Among crystals of space group P3m1, one crystal with the wanted volume per atom

Which of 12 crystals of space group P3m1 has a volume per atom of 26.1 Å³, within 0.8 Å³? The volume per atom is calculated with PET-OMat-S in UPET 0.3.1, one candidate at a time.

The mean atomic mass is already known for each candidate and is listed in the following table.

```
candidate    mean atomic mass (u)
WMoGe                       117.5
TiCo6Si3Ge3                  54.1
ZrSi5C6                      25.3
Si2SnC3                      35.2
MoC                          54.0
ZrTaC                        94.7
Cr4MoAs4C                    61.6
AlCoNi                       48.2
Al2GaN3                      27.6
Cd4Hg4Te7Se                 139.0
VGaSiC                       40.2
AlIn7Sb5P3                   95.8
```

The choice of candidates is guided by a trend seen in earlier results for crystals of space group P3m1, in which a higher mean atomic mass is mostly accompanied by a larger volume per atom.

1. Beginning with MoC, the volume per atom is found to be 11.9 Å³.
2. The result falls short of the target, and the search turns to a higher mean atomic mass. The choice is WMoGe, at 117.5 u, which yields 16.0 Å³.
3. With the value below the target, Cd4Hg4Te7Se is chosen for its higher mean atomic mass of 139.0 u. Its result is 35.8 Å³.

No crystal emerged from this search. According to the results and the rule that steered it, the crystal in question ought to have a mean atomic mass of between 117.5 u and 139.0 u, but none of the candidates still untried lies there. The nearest value, 35.8 Å³, belonged to Cd4Hg4Te7Se.